Selecting one of the crystals that contain nitrogen by isotopically pure lattice thermal conductivity at 300 K

This section searches 9 crystals that contain nitrogen for one with an isotopically pure lattice thermal conductivity at 300 K of 98 W/(m K) within 5 W/(m K). Each candidate's isotopically pure lattice thermal conductivity at 300 K is calculated in turn with PBEsol, using Quantum ESPRESSO. Each candidate's mean atomic mass is known beforehand and is given in the table below.

\begin{tabular}{lrr}
\hline
candidate & structure & mean atomic mass (u) \\
\hline
B3AsN2 & I-4m2 & 23 \\
GaAlN2 & R3m & 31 \\
ScGaN2 & P-4m2 & 36 \\
LaSc3N4 & P-43m & 41 \\
GaBPN & P3m1 & 31 \\
ScAlN2 & R3m & 25 \\
ScAl2InN4 & P2/m & 34 \\
YScN2 & P-4m2 & 40 \\
Ca3BiN & Pm-3m & 69 \\
\hline
\end{tabular}

Among crystals that contain nitrogen, a higher mean atomic mass has mostly gone with a lower isotopically pure lattice thermal conductivity at 300 K in earlier results. This trend is used to choose which candidate to try.

A first calculation, for YScN2, returns 42 W/(m K).

Since the result is below the target, B3AsN2 is chosen next for its lower mean atomic mass of 23 u. Its result is 118 W/(m K).

Drawing a straight line through the two latest results gives a mean atomic mass of about 27 u. ScAlN2, with 25 u, is the nearest of those remaining and gives 74 W/(m K).

No crystal meeting the requirement was identified. The results gathered so far, together with the selection rule, indicate a mean atomic mass in the range 23 u to 25 u. There is no untried candidate in that range. Of the crystals examined, B3AsN2 came nearest, at 118 W/(m K).